# Pressure required for a given density of AlB2N3 (P-6m2)

Target: a density of 2.72 g/cm³ for AlB2N3 (P-6m2), within 0.02 g/cm³. Variable: pressure. Method: PBEsol+D3(BJ) in VASP. The settings at which a run can be performed are 0, 2, 4 and 6 GPa, and no intermediate values are available.

Run 1 is made at 0 GPa. Result: 2.49 g/cm³. So far the result is too low. It is known that pressure raises the density. The next setting is therefore 4 GPa, and it yields 2.72 g/cm³. The result matches 2.72 g/cm³ within the tolerance. The search ends here.